Among 8 crystals of space group P3_221, find one with a density of 6.83 g/cm³ to within 0.10 g/cm³. Each candidate needs its own LDA calculation in GPAW 26.7.0. The known values of mean atomic mass for the candidates are as follows.

| candidate | mean atomic mass (u) |
|---|---|
| GeSe2 | 76.9 |
| SiO2 | 20.0 |
| GeS2 | 45.6 |
| SiS2 | 30.7 |
| Te | 127.6 |
| SiSe2 | 62.0 |
| GeTe2 | 109.3 |
| GeO2 | 34.9 |

Among crystals of space group P3_221, a higher mean atomic mass mostly goes with a higher density. We use this to choose the next candidate.

SiS2 comes first. Its density is 2.52 g/cm³. The value falls short. We choose GeTe2 next, since its mean atomic mass, 109.3 u, is higher. It gives 6.07 g/cm³. A straight line through the last two results puts the target at a mean atomic mass of about 126.1 u. Of the candidates left, Te comes nearest, at 127.6 u, and it gave 6.84 g/cm³. This is the crystal we were looking for.